**Tuning the density of SnS2 (CdI2 type) by varying the share of S replaced by Se**

Using rVV10 in the unnamed plane-wave code, we searched for the share of S replaced by Se at which SnS2 (CdI2 type) has a density of 5.01 g/cm³, within 0.07 g/cm³. Only 0, 12.5, 50, 87.5 and 100 % are available as settings for the runs.

Starting at 87.5 %, we obtain 5.51 g/cm³. Since the result is too high, we tried 50 % to see the trend. It gives 5.02 g/cm³. The search stops here, since the result matches 5.01 g/cm³ within the tolerance.